Picking a crystal from films with (110) faces by its ionisation energy

Which of these 10 films with (110) faces has an ionisation energy of 6.006 eV, within 0.080 eV? I calculated the ionisation energy with PBEsol in VASP 6.6.1, one candidate at a time. The band gap of each candidate is already known from earlier calculations, and I list it in the table below.

| candidate | crystal structure | film | band gap (eV) |
|---|---|---|---|
| CdSe(110) | rock salt | 4.0 Å | 0.834 |
| SiO2(110) | C222_1 | 4.3 Å | 5.490 |
| Ba2YTaO6(110) | Fm-3m | 11.9 Å | 2.471 |
| BSb(110) | zinc blende | 3.7 Å | 0.655 |
| AgInTe2(110) | I-42d | 9.1 Å | 1.050 |
| GaCuTe2(110) | I-42d | 6.4 Å | 0.217 |
| In5Sb3P2(110) | – | 12 Å, P at the surface | 0.312 |
| BN(110) | zinc blende | 7.7 Å | 2.353 |
| ZrO2(110) | – | 7 Å, Zr at the surface | 3.238 |
| Al2GaN3(110) | – | 9 Å, Ga at the surface | 0.367 |

I chose the next candidate using a trend from earlier results for films with (110) faces: where the band gap is larger, the ionisation energy is mostly higher as well.

For Ba2YTaO6(110), the first one I calculated, the ionisation energy is 5.240 eV.

That is too low, so next is a crystal with a larger band gap: ZrO2(110), with 3.238 eV. It gives 5.897 eV.

Since the result is below the target, I picked SiO2(110), with a larger band gap of 5.490 eV. Its result is 8.373 eV.

After three runs, the search ends without a match. Going by the results so far and the rule I used to pick candidates, the crystal I am after should have a band gap between 3.238 eV and 5.490 eV, but none of the untried candidates falls in that range. The closest I got was ZrO2(110), at 5.897 eV.